For In3Au4Sn (Pmm2), the biaxial strain in the (010) plane is changed until the strain normal to the plane comes to -2.5 %, within 0.5 %. Method: PET-OMat-S. Program: UPET 0.3.1. Runs are available only at -3, -1.5, +1.5 and +3 %.

Starting at +3 % gives -4.3 %. The value so far is too low. Since a crystal that is stretched in a plane usually gets thinner across it, the next setting is -1.5 %. It gives 2.2 %. A straight line through the two latest runs meets the target at about +1.8 %. At +1.5 %, the nearest setting, the run gives -2.2 %. That is close enough to -2.5 %. Search done after three runs.

The table below gives every run described above, in order.

| strain (%) | normal strain (%) |
|---|---|
| 3 | -4.3 |
| -1.5 | 2.2 |
| 1.5 | -2.2 |